Using HSE06 in VASP, I calculate the change in volume per atom of one candidate at a time, looking among 12 point defects in crystals that contain oxygen for a value of 4.2 % within 0.6 %.

Known distances to the site's neighbours from earlier calculations, one per candidate:

| candidate | crystal structure | defect | mean distance to neighbours (Å) |
|---|---|---|---|
| ZrO2 | P2_1/c | Ni-doped, cell of 24 atoms | 2.0811 |
| BaSnO3 | cubic perovskite | 16.7% S | 2.4578 |
| InCuO2 | R-3m | 12.5% S | 2.1292 |
| GeO2 | rutile | 25% Pb | 2.0914 |
| CuScO2 | P6_3/mmc | P-doped, cell of 32 atoms | 1.9776 |
| SiSn6O8 | F-43m | 16.7% Ge | 1.8670 |
| GaInO3 | P6_3/mmc | 25% Al | 1.8902 |
| Ba3Nb2O8 | R-3m | 12.5% S | 2.3207 |
| BaTiO3 | R3m | 25% Si | 2.0872 |
| MgZnO2 | I-42d | 25% Li, +0.75% biaxial strain in the (001) plane | 2.0065 |
| Ba5Ta4O15 | P-3m1 | H-doped, cell of 24 atoms | 2.0133 |
| Si3Bi2O9 | P6_3/m | Ti-doped, cell of 28 atoms | 1.8998 |

For point defects in crystals that contain oxygen, earlier results show distance to the site's neighbours and change in volume per atom mostly rising together: a larger distance to the site's neighbours usually means a larger change in volume per atom. I pick candidates accordingly.

1. The first candidate is SiSn6O8 with 16.7% Ge, and its change in volume per atom comes out as -2.2 %.
2. Below the target, so the next candidate should have a larger distance to the site's neighbours. Ni-doped ZrO2, at 2.0811 Å, gives -2.6 %.
3. Against the rule of thumb, Ni-doped ZrO2 moved the value away from the target. The distance to the site's neighbours does not decide everything. Since the value falls short, I move to a larger distance to the site's neighbours and choose Ba3Nb2O8 with 12.5% S (2.3207 Å). The result is 11.0 %.
4. Too high. I pick InCuO2 with 12.5% S, with a smaller distance to the site's neighbours of 2.1292 Å, and get 3.9 %.

This is the crystal I was looking for, so the search ends here.